# Volume per atom of Al2Ga2AsP3 (Pm) as a function of strain along [100] under uniaxial stress

The aim of this series of runs is to find the strain along [100] under uniaxial stress at which the volume per atom of Al2Ga2AsP3 (Pm) reaches 22.06 Å³, within 0.02 Å³. Each run is a PBE calculation in SIESTA. The settings available for runs are -1.6, -0.8, 0, +0.8 and +1.6 %, and each run uses exactly one of them.

The search begins at −0.8 %, where the result is 21.72 Å³. The value so far was too low, and since stretching a crystal usually gives it more volume, the search moved to +0.8 %, which gave 21.95 Å³. According to a linear estimate based on the last two runs, the target is reached at about +1.57 %. The nearest available setting is +1.6 %, where the result is 22.06 Å³. That result lies close enough to the target of 22.06 Å³, and no further runs were needed.